Search for a target minimum direct gap among films that contain scandium

This section identifies which of 10 films that contain scandium has a minimum direct gap of 2.45 eV, within 0.10 eV. The minimum direct gap is calculated for one candidate at a time with PBE in VASP 6.6.1. The mean nearest-neighbour distance of every candidate is known from earlier calculations and is given in the following table.

```json
[
  {"candidate": "Y2ScNbO7(010)", "crystal structure": "Cm", "film": "14.4 Å", "mean nearest-neighbour distance (Å)": 1.9663},
  {"candidate": "ScZnInO4(11-20)", "crystal structure": "R3m", "film": "6.9 Å", "mean nearest-neighbour distance (Å)": 1.9978},
  {"candidate": "ScAlN2(010)", "crystal structure": "Cm", "film": "10.1 Å", "mean nearest-neighbour distance (Å)": 1.9122},
  {"candidate": "ScCuTe2(11-20)", "crystal structure": "P3m1", "film": "6.4 Å", "mean nearest-neighbour distance (Å)": 2.6547},
  {"candidate": "YScO3(11-20)", "crystal structure": "P3m1", "film": "7.1 Å", "mean nearest-neighbour distance (Å)": 2.0740},
  {"candidate": "ScAl2GaN4(110)", "crystal structure": "P4mm", "film": "6.4 Å", "mean nearest-neighbour distance (Å)": 2.0209},
  {"candidate": "ScGaIn2O6(11-20)", "crystal structure": "P-6m2", "film": "3.4 Å", "mean nearest-neighbour distance (Å)": 1.9697},
  {"candidate": "Sc2Al5N7(0001)", "crystal structure": "–", "film": "15 Å, Sc at the surface", "mean nearest-neighbour distance (Å)": 1.9145},
  {"candidate": "Sc5InN6(100)", "crystal structure": "C2/m", "film": "20.5 Å", "mean nearest-neighbour distance (Å)": 2.2331},
  {"candidate": "Sc3In2N5(110)", "crystal structure": "I4/mmm", "film": "4.6 Å", "mean nearest-neighbour distance (Å)": 2.1864}
]
```

Among films that contain scandium, a larger mean nearest-neighbour distance has in earlier results mostly gone together with a smaller minimum direct gap, and the selection follows this relation.

The search begins with ScCuTe2(11-20), whose minimum direct gap comes out as 0.63 eV. A result below the target calls for a crystal with a smaller mean nearest-neighbour distance. The next candidate, Sc5InN6(100) (2.2331 Å), gives 0.24 eV. For Sc5InN6(100), the value departs from the target rather than approaching it. The mean nearest-neighbour distance thus accounts for only part of the variation, and further candidates are needed. Since the result is too low, ScAlN2(010) is chosen next for its smaller mean nearest-neighbour distance (1.9122 Å). Its calculation yields 2.50 eV. With its result inside the tolerance, this crystal is the one sought, and no further candidates are examined.